Searching among crystals that contain nickel for a chosen formation energy

This section searches 12 crystals that contain nickel for one with a formation energy of -0.5960 eV/atom, to within 0.0200 eV/atom. Candidates are calculated one at a time with PBE in the unnamed code. Earlier calculations provide the mean nearest-neighbour distance of each candidate, and the table below summarises them.

```
candidate	structure	mean nearest-neighbour distance (Å)
NiCu3Pt2	P-3m1	2.596
CoNiPdRuSi8	R3m	2.370
Ni3Pd2Pt3Si4	Pm	2.345
AlNi6Sn2	P-62m	2.458
Co6Ni5Cu	P3m1	2.467
Fe2CoNi2	Cm	2.484
Mn2Ni4HgGe	R-3m	2.470
Al7NiCu4	Pmmm	2.516
Al2Ni3Cu	P-6m2	2.400
Ni2AuSn	P4/mmm	2.707
NiPtRu2	C2/m	2.620
InCo4Ni2Sb	R-3m	2.536
```

Earlier results for crystals that contain nickel indicate that a larger mean nearest-neighbour distance mostly goes together with a higher formation energy. The choice of candidates was based on this.

As a starting point, Al2Ni3Cu is calculated, giving a formation energy of -0.4018 eV/atom. With the result too high, Ni3Pd2Pt3Si4 is chosen next for its smaller mean nearest-neighbour distance of 2.345 Å. It gives -0.5966 eV/atom. This value meets the target within the tolerance, so this crystal is the one being looked for.